### Searching among crystals of three elements for a given elastic constant C33

The task is to find which of 15 crystals of three elements has an elastic constant C33 of 581.52 GPa, within 20.00 GPa. The elastic constant C33 is calculated for one candidate at a time, with optB88-vdW in CP2K 2026.2. The following table gives the mean nearest-neighbour distance of every candidate, as found in earlier calculations.

```
candidate  structure  mean nearest-neighbour distance (Å)
TiTaC2        P4/mmm                                 2.20
CsLaTe2         R-3m                                 3.41
HfVN2          P-6m2                                 2.15
AgBiO2          R-3m                                 2.18
ReTeS            R3m                                 2.53
As2Te2Se        R-3m                                 2.86
K2PtH4        I4/mmm                                 1.99
HfGeN2          R-3m                                 2.29
BaSnO2          P4mm                                 2.37
HgPbTe2         R-3m                                 3.18
Bi2Te2Se        R-3m                                 3.12
LiTaTe2     P6_3/mmc                                 2.85
B2PN             R3m                                 1.70
TaVC2         P4/mmm                                 2.17
GaInSe2        P-6m2                                 2.59
```

Since earlier results for crystals of three elements show that a larger mean nearest-neighbour distance mostly comes with a lower elastic constant C33, we choose the next candidate with this in mind.

The first candidate is ReTeS, whose elastic constant C33 comes out at 61.18 GPa.

The result is too low, so we pick B2PN, which has a smaller mean nearest-neighbour distance of 1.70 Å. Its calculation gives 591.38 GPa.

We have therefore found the crystal in question and can stop here.